Worked exercise: using r2SCAN in VASP 6.6.1, determine the strain along [010] under uniaxial stress for which the density of ZrWMo2N4 (P2/m) equals 10.210 g/cm³ to within 0.010 g/cm³. Only the settings -1.5, 0, +1.5 and +3 % can be computed. Intermediate values are not available.

We begin at 0 % and obtain 10.285 g/cm³. It is known that stretching a crystal usually lowers its density. With the present result too high, that points us towards +3 %, and the calculation there gives 10.146 g/cm³. From a linear estimate, about +1.6 % should hit the target. The closest available setting is +1.5 %, and its result is 10.216 g/cm³. We are within the tolerance, so the search is complete.